### Finding the biaxial strain in the (001) plane that gives NiS (rock salt) the wanted strain normal to the plane

The question for NiS (rock salt) is which biaxial strain in the (001) plane puts its strain normal to the plane at 0.609 %, allowing 0.060 % either way. We find out with PBEsol calculations in VASP 6.6.1. Calculations were possible only at -1, -0.5, +0.5 and +1 %.

At -0.5 %, the first calculation gives 0.284 %. The value so far is too low. Since a crystal that is stretched in a plane usually gets thinner across it, the next setting should lie on the side that corrects this, so we try -1 %, which gives 0.572 %. Since the result now agrees with the target within the tolerance, no further runs are needed.